**Finding the right pressure for a chosen density in TaNb5N6 (R32)**

We look for the pressure that gives TaNb5N6 (R32) a density of 9.322 g/cm³, within 0.010 g/cm³. Each run is a PBE calculation in Quantum ESPRESSO. Runs were possible at a fixed set of settings only. These were 0, 3, 6 and 9 GPa.

We start at 0 GPa. The result is 9.238 g/cm³. The current value is too low. Here the physics helps, since pressure raises the density. The next setting is therefore 6 GPa. It gives 9.408 g/cm³. A linear estimate puts the target at roughly 3.0 GPa. We try 3 GPa, the nearest setting, and get 9.324 g/cm³. The result at 3 GPa, 9.324 g/cm³, is within range of 9.322 g/cm³. So 3 GPa is the answer, after three runs.